This section searches for the biaxial strain in the (001) plane that brings the minimum optical phonon frequency of LaH2 (fluorite) to 803.51 cm⁻¹, to within 1.00 cm⁻¹, using r2SCAN calculations in the unnamed code. For this question the available settings are -1, -0.5, 0, +0.5 and +1 %. No other values can be computed.

The search starts at 0 %, with a result of 808.59 cm⁻¹. This lies above the target. To see which way the value moves, a second run is made at +0.5 %, which gives 803.26 cm⁻¹. This is within the tolerance of the target, so the search ends after two runs.